Calculations with MACE-MPA-0 in MACE 0.3.16 were made, one candidate at a time, to find which of 15 crystals that contain cobalt reached a maximum zone-centre phonon frequency without LO shift of 705 cm⁻¹, within 20 cm⁻¹. Before the search, the mean nearest-neighbour distance of every candidate was available from earlier work, and these values were tabulated as follows.

| candidate | structure | mean nearest-neighbour distance (Å) |
|---|---|---|
| Co2Ni4PdPt | Pmmm | 2.58 |
| HfCoSiGe | Pm | 2.40 |
| ThCo2Si2 | I4/mmm | 2.48 |
| Co4Ni3 | I4/mmm | 2.48 |
| ZnCoRuGe | F-43m | 2.56 |
| FeCoB2 | I-4m2 | 1.95 |
| Fe3Co2Ni2 | Cm | 2.43 |
| Al6CoNiRu | P3m1 | 2.45 |
| Co21Pt2B6 | Fm-3m | 2.13 |
| Ti2CoO4 | spinel | 2.00 |
| FeCo3B4 | Cm | 1.98 |
| FeCo2Ni | P4/mmm | 2.51 |
| HfCoNiSi2 | I-4m2 | 2.38 |
| Fe2Co3Pt2 | I4/mmm | 2.57 |
| CoAuSiGe | Pmn2_1 | 2.41 |

In selecting candidates, I relied on the trend found earlier for crystals that contain cobalt: those with a larger mean nearest-neighbour distance mostly showed a lower maximum zone-centre phonon frequency without LO shift. The calculation for Co4Ni3, the first candidate, gave 251 cm⁻¹. To bring the value up, the search moved to a smaller mean nearest-neighbour distance: FeCoB2, with 1.95 Å, gave 739 cm⁻¹. The result was too high. A candidate with a larger mean nearest-neighbour distance was therefore chosen, Ti2CoO4 at 2.00 Å, and it gave 489 cm⁻¹. From the last two results, a straight line suggested a mean nearest-neighbour distance of about 1.96 Å. Among those left, FeCo3B4 was nearest at 1.98 Å, and its result was 703 cm⁻¹. This crystal met the target within the tolerance, which concluded the search after four runs.